# Finding the isotropic strain at which GaN (zinc blende) reaches a target volume per atom

The volume per atom of GaN (zinc blende) depends on the isotropic strain. Using LDA in the unnamed plane-wave code, we search for the setting that brings it to 10.28 Å³, within 0.06 Å³. Each run must use one of the following settings: -2.5, -2, -1.5, -1, -0.5, 0, +0.5, +1.5, +2 and +2.5 %.

A first calculation is made at 0 %. The result is 11.06 Å³. The value obtained so far is too high. Since a stretched lattice has more volume per atom, the next run uses −1.5 %, which gives 10.57 Å³. From the last two runs, a linear estimate gives about −2.39 %. The next run is made at −2.5 %, the setting closest to it, with the result 10.25 Å³. Since this is within the tolerance, the search is complete.